The question here is which biaxial strain in the (0001) plane brings the volume per atom of ReMo3S8 (P-6m2) to 17.791 Å³, with a tolerance of 0.090 Å³. The runs were done with PBE+D3(BJ) in the unnamed plane-wave code. Only the settings -3, -1.5, 0, +1.5 and +3 % are available for runs.

The first run, at -1.5 %, gives 16.799 Å³. Our value is too low. It is known that stretching a crystal usually gives it more volume. Following that, we try 0 % and obtain 17.170 Å³. A straight line through the two latest results hits the target at about +2.5 %. The closest setting is +3 %, with a result of 18.011 Å³. The target lies between the results at 0 % and +3 %, so we try +1.5 %, which lies between them. It gives 17.579 Å³. No setting meets the target of 17.791 Å³. The neighbouring settings +1.5 % and +3 % give results on either side of it, but neither falls within the tolerance. The closer one is +1.5 %, with 17.579 Å³. A straight line between the two results reaches the target at about +2.2 %.